The question addressed is which share of Zr replaced by Pt brings the electron affinity of Zr3Se2S4 (single layer) to 4.51 eV, within 0.03 eV. Answers are obtained from r2SCAN calculations carried out in GPAW. Calculations are available only at the following settings: 0, 33.3, 66.7 and 100 %.

The initial setting is 66.7 %. This gives 4.81 eV.

As the result exceeds the target and its dependence on the setting is not yet known, a second point is taken at 100 %, which gives 4.52 eV.

This agrees with the target of 4.51 eV within the tolerance, and the search ends after two runs.